# Finding the strain along [100] under uniaxial stress that gives Zn3In2Si3N8 (Pm) a chosen volume per atom

The aim is to find the strain along [100] under uniaxial stress at which Zn3In2Si3N8 (Pm) has a volume per atom of 11.470 Å³, within 0.004 Å³. The runs use PBEsol in VASP 6.6.1. Calculations are available only at -1.5, -1, -0.5 and 0 %.

At 0 %, the first result is 11.555 Å³. So far the value was too high. The search moved to −1 % because stretching a crystal usually gives it more volume. This run gave 11.499 Å³. The last two runs define a straight line. It meets the target at about −1.52 %. The next run is at −1.5 %, the nearest setting. The result is 11.471 Å³. This is close enough to the target. The search took three runs in all.